This record covers a search among 8 crystals of three elements for a minimum direct gap of 2.643 eV within 0.090 eV. The minimum direct gap of each candidate was calculated individually, using PBEsol in FLEUR MaX-R8.1. The crystal structures had been relaxed with r2SCAN beforehand. The mean atomic mass was known for each candidate in advance:

```
candidate              mean atomic mass (u)
TiSnF6 (Fm-3m)                        35.07
CdGeO3 (R-3)                          46.61
NaSrSb (half-Heusler)                 77.46
InAlSb2 (R3m)                         96.33
CsPt2S3 (R-3m)                       103.21
ScNiSb (half-Heusler)                 75.14
LaLuO3 (P3m1)                         72.38
SrZrO3 (P4/mbm)                       45.37
```

The choice was guided by earlier results for crystals of three elements, among which a higher mean atomic mass mostly went with a smaller minimum direct gap.

The initial candidate, NaSrSb, yielded a minimum direct gap of 1.547 eV. Too low. The next candidate, CdGeO3, had a lower mean atomic mass (46.61 u) and gave 1.818 eV. With the result too low, the search moved to a lower mean atomic mass: TiSnF6 (35.07 u), which gave 2.630 eV. The requirement was met, and no further crystals were examined.